**Finding the shear strain between [110] and [001] that gives GaAlN2 (P-4m2) a chosen band gap**

In this example we want to find the shear strain between [110] and [001] at which the band gap of GaAlN2 (P-4m2) comes to 4.063 eV, within 0.004 eV. We answer this with calculations using G0W0@PBE in ABINIT 10.8.3. The geometry of each crystal was taken from a previous relaxation, which used PBEsol as its method. Only 0, +1.5, +3 and +4.5 % are available as settings for the runs, and any answer must be chosen from among them.

We begin with a first run at 0 %, which gives 4.074 eV.

Since the first run sat at the edge of the available settings and its value was too high, all remaining candidates lie on one side. Of these, +1.5 % comes next, and it gives 4.053 eV. Here the search ends without a match. The settings 0 % and +1.5 % sit next to each other, and the target 4.063 eV falls between their results, but both miss it by more than the tolerance allows. The nearest is +1.5 %, which gives 4.053 eV, and drawing a straight line between the two results suggests the target would be met at about +0.8 %.